This entry searches 11 crystals that contain copper for a Debye temperature of 362.60 K within 6.00 K, calculating one candidate at a time by SevenNet-l3i5 in SevenNet. For every candidate I already have the mean atomic mass, as the following table shows.

```
candidate      structure  mean atomic mass (u)
CoNiCuIr            P3m1                 93.35
YGaCu2O4            Imm2                 43.71
CuO            rock salt                 39.77
ZnCuS2              P3m1                 48.26
CuAg2PtSn2          Immm                118.63
Zn3CuO4               Cm                 40.46
Cu3Pd         Cu3Au type                 74.26
AlCoNiCu           I-4m2                 52.04
CdCu2SiSe2S2        Fmm2                 61.21
LiGa2CuSe4           I-4                 65.73
Al5CuRu            P-6m2                 42.79
```

Among crystals that contain copper, a higher mean atomic mass has mostly gone with a lower Debye temperature in earlier results. I let this guide which candidate to try.

1. A first calculation, for CuAg2PtSn2, gives a Debye temperature of 132.70 K.
2. The result stays under the target, so the next candidate should have a lower mean atomic mass. For ZnCuS2, with 48.26 u, I get 267.97 K.
3. To bring the value up I take CuO, whose mean atomic mass of 39.77 u is lower. It yields 362.63 K.

So this is the crystal the search was meant to find.